**Matching a target volume per atom within crystals with the wurtzite structure**

We screened 9 crystals with the wurtzite structure for a volume per atom of 19.0 Å³, within 0.5 Å³, by calculating one candidate at a time with PBEsol+D4 in VASP.

The previously known mean atomic mass of the candidates is tabulated below.

```
candidate  mean atomic mass (u)
GaN                       41.87
GaP                       50.35
BN                        12.41
AlN                       20.49
GaAs                      72.32
ZnO                       40.69
ZnS                       48.72
MgS                       28.18
CdSe                      95.69
```

Previous results on crystals with the wurtzite structure showed the mean atomic mass and the volume per atom mostly rising together, those with a higher mean atomic mass having a larger volume per atom. This guided the search. The first candidate was BN, with a calculated volume per atom of 5.8 Å³. The value lay below the target, and the search moved to a higher mean atomic mass. The candidate GaP, with a mean atomic mass of 50.35 u, gave 19.7 Å³. Drawing a straight line through the last two results gave an estimated mean atomic mass of about 48.44 u. The closest remaining candidate was ZnS, with 48.72 u, which gave 18.9 Å³. This crystal was accordingly the one sought, and no further candidates were examined after three runs.